### Finding the share of Cl replaced by Br at which Mg4AsCl5 (P-62m) reaches a set mean nearest-neighbour distance

Using PET-OMAD-S+D3(BJ) in UPET, runs at several settings of share of Cl replaced by Br are made until the mean nearest-neighbour distance of Mg4AsCl5 (P-62m) lies within 0.005 Å of 2.557 Å. Only the following settings are available: 0, 60, 80 and 100 %.

To begin, 60 % is tried, giving 2.540 Å. One run cannot tell which way raises the value, so the next is at 80 %. It gives 2.559 Å. Here the result meets the target of 2.557 Å within the tolerance, and the search is finished.